The strain along [001] under uniaxial stress required for the band gap of BN (zinc blende) to reach 5.919 eV, within a tolerance of 0.020 eV, is located by a series of G0W0@PBE runs in VASP. Prior to these calculations, all structures were relaxed with PBEsol. No settings other than 0, +1.2, +2.4 and +3.6 % were available for the calculations.

The search is started at 0 %, where 6.054 eV is obtained. The value from the first run at an extreme setting was found to be too high, which left settings on one side only. +2.4 % was taken next and gave 5.772 eV.

A straight line through the last two runs reaches the target at about +1.1 %. The nearest available setting, +1.2 %, gives 5.910 eV. The target of 5.919 eV is thus met within the tolerance, and no further runs were required.